Going through crystals that contain aluminium to hit a chosen bulk modulus

We're looking among 11 crystals that contain aluminium for one with a bulk modulus of 152 GPa, to within 5 GPa. We work through them one by one, using MACE-MPA-0 in MACE. For each candidate, the formation energy is already known from earlier calculations, as shown in the table.

\begin{tabular}{lrr}
\hline
candidate & structure & formation energy (eV/atom) \\
\hline
SrAl2SnO6 & P-3m1 & -2.507 \\
La2ScAlO6 & Fm-3m & -3.497 \\
AlGaIn6Te7S & Cm & -0.360 \\
ZrTaAlC & P3m1 & -0.611 \\
Al2Ga2InAsP4 & Cm & -0.442 \\
Al5CoRu4 & P4/mmm & -0.652 \\
ScAl2GaN4 & P3m1 & -1.224 \\
GdYAl2O6 & R32 & -3.427 \\
AlGa4BP6 & Cm & -0.320 \\
AlIn3N4 & P-43m & -0.299 \\
Eu2ZnAl3 & R-3m & -0.383 \\
\hline
\end{tabular}

Looking at earlier results for crystals that contain aluminium, we see that a higher formation energy usually comes with a lower bulk modulus. That tells us where to look.

1. We begin with AlGa4BP6 and get a bulk modulus of 82 GPa.
2. Too low. Next is ScAl2GaN4, whose formation energy is lower at −1.224 eV/atom, and it gives 162 GPa.
3. Too high. Next is Al5CoRu4, whose formation energy is higher at −0.652 eV/atom, and it gives 189 GPa.
4. So Al5CoRu4 took us further from the target, even though formation energy said otherwise. Formation energy is only a rough guide, and the search continues. Since the result is above the target, we pick AlGaIn6Te7S with its higher formation energy of −0.360 eV/atom. That gives 19 GPa.
5. From a straight line through the last two results, the target sits at about −0.588 eV/atom in formation energy. Nearest of the remaining candidates is ZrTaAlC (−0.611 eV/atom), which gives 152 GPa.

ZrTaAlC works, with 152 GPa. We needed five runs to find it.